The aim is to find which of 11 point defects in crystals that contain nitrogen has a maximum gap near the Fermi level of 2.855 eV, to within 0.080 eV. The maximum gap near the Fermi level is calculated for one candidate at a time with PBE in VASP.

Earlier calculations give the following values of distance to the site's neighbours for the candidates.

```
candidate	crystal structure	defect	mean distance to neighbours (Å)
AlGa2N3	R3	Ge-doped, cell of 48 atoms	1.93
YAl3N4	P3m1	S-doped, cell of 32 atoms	2.29
Al5GaN6	Cm	5.56% C	1.97
YSc2InN4	I4/mmm	Sn-doped, cell of 32 atoms	2.33
Ga3InN4	Pc	12.5% C	2.04
Al3Ga2InN6	Cm	Ge-doped, cell of 36 atoms	1.92
Mg2SiGeN4	Pc	Bi-doped, cell of 32 atoms	2.22
Hf3N4	I-43d	Si-doped, cell of 28 atoms	2.53
Si3Ge3N8	R3	B-doped, cell of 28 atoms	1.63
TaNO	P2_1/c	25% S	2.44
AlBN2	P-4m2	Pb-doped, cell of 32 atoms	2.16
```

Previous results show a tendency, within point defects in crystals that contain nitrogen, for a larger distance to the site's neighbours to go with a smaller maximum gap near the Fermi level. This informs the order in which candidates are examined.

The search starts with Ge-doped Al3Ga2InN6, which gives 1.835 eV. The result lies below the target. The next choice, B-doped Si3Ge3N8, has a smaller distance to the site's neighbours of 1.63 Å and gives 2.782 eV. The result is within tolerance of the target, which identifies this as the crystal sought.